The task: among 9 films that contain scandium, find one with a work function of 3.90 eV, within 0.04 eV. Each candidate is calculated in turn with r2SCAN+D3(BJ) in the unnamed code. The mean nearest-neighbour distance of every candidate is known from earlier calculations. Here they are.

| candidate | crystal structure | film | mean nearest-neighbour distance (Å) |
|---|---|---|---|
| ScCuSi(10-10) | – | 11 Å, Sc at the surface | 2.534 |
| Sc6In2O(111) | Fm-3m | 15.4 Å | 2.421 |
| MgSc2Cu3Si3(10-10) | – | 11 Å, Mg at the surface | 2.529 |
| Sc4InN5(100) | C2/m | 13.8 Å | 2.126 |
| Sc2VN3(10-10) | P-3m1 | 10.7 Å | 2.054 |
| ScInN2(10-10) | R-3m | 4.7 Å | 2.098 |
| Sc2CdCu3Si3(10-10) | – | 11 Å, Cd at the surface | 2.526 |
| Sc4AlGaN6(010) | C2/m | 4.6 Å | 2.093 |
| LiSc2Cu3Si3(10-10) | – | 11 Å, Li at the surface | 2.505 |

Earlier results for films that contain scandium show a trend. Those with a larger mean nearest-neighbour distance mostly have a larger work function. This guides the choice.

The first candidate is Sc2VN3(10-10). Its work function comes out at 2.93 eV. This falls short. A larger mean nearest-neighbour distance should help, so LiSc2Cu3Si3(10-10) is tried. Its mean nearest-neighbour distance is 2.505 Å, its result 3.88 eV. That is close enough to 3.90 eV. The search ends after two runs.